### Adjusting the pressure to reach a set change in volume per atom in FeB4 (Pnnm)

To establish the pressure that gives FeB4 (Pnnm) a change in volume per atom of −3.24 % (tolerance 0.10 %), a series of PBEsol calculations was performed with GPAW. Runs are available at 2.5, 5, 7.5 and 10 GPa and at no other settings.

The first run was performed at 5 GPa and gave −1.69 %.

With the value too high and only one run available, the direction was uncertain, so a second calculation was carried out at 10 GPa. It gave −3.25 %.

With this value inside the tolerance, the search was concluded.

By interpolation, the precise value of −3.24 % corresponds to about 9.97 GPa.